The number of layers at which the ionisation energy of SnO (P4/nmm) attains 4.50 eV, within 0.06 eV, was located by means of PBE+D3(BJ) calculations in CP2K 2026.2. Runs are available at 1, 2, 3 and 5 layers and at no other settings.

The first calculation, at 5 layers, gave 4.16 eV.

An extreme setting was used for the first run, and its value fell short of the target. The remaining candidates therefore all lay to one side of it. Moving to 2 layers gave 4.51 eV.

The result is within the tolerance, and no further runs were needed. In total the search took two runs.